Among 11 crystals that contain barium, I looked for one with a bulk modulus of 122.3 GPa to within 3.0 GPa. The calculations were done with MACE-MPA-0 in MACE, one candidate at a time. Earlier calculations give the formation energy for every candidate, as follows:

| candidate | formation energy (eV/atom) |
|---|---|
| Ba3Nb2SnO9 (P-3m1) | -2.7078 |
| BaCu2B2O6 (I4/mcm) | -2.0440 |
| Ba2TiRuO6 (Amm2) | -2.5489 |
| BaSr3Hg2Bi4 (Cm) | -0.6686 |
| BaSO4 (F-43m) | -2.2875 |
| BaSc2ZrO6 (P2_1/c) | -3.3235 |
| BaSr2Ti3O9 (P3m1) | -3.2704 |
| Ba3ZnP2Te (P4/mmm) | -1.0922 |
| BaCu2GeO4 (P-3m1) | -1.1295 |
| Ba2TiPbO6 (Amm2) | -2.5150 |
| PaBa2YO6 (Fm-3m) | -3.4867 |

In earlier results for crystals that contain barium, the ones with a higher formation energy were mostly the ones whose bulk modulus was lower, and that guided the order of the search.

Starting with BaCu2GeO4, the result was 51.4 GPa.

The result lies below the target. The next candidate was BaSr2Ti3O9, with a lower formation energy of -3.2704 eV/atom, and it gave 121.0 GPa.

With 121.0 GPa, BaSr2Ti3O9 meets the target of 122.3 GPa. In all, this took two runs.